The aim here is to find the strain along [0001] under uniaxial stress at which MgZrBi2 (R-3m) attains a volume per atom of 27.534 Å³, to within 0.005 Å³. The answer comes from calculations with MACE-MPA-0, run in MACE 0.3.16. Calculations are available only at the following settings: -1, -0.5, 0, +0.5 and +1 %.

Starting at 0 % gives a value of 27.509 Å³.
It is well established that stretching a crystal usually gives it more volume. As the current result was too low, the setting +1 % was the sensible next choice, and it returned 27.556 Å³.
A straight line through the last two runs reaches the target at about +0.53 %. The nearest available setting is +0.5 %, which gives 27.531 Å³.
The result falls within the tolerance, which concludes the search.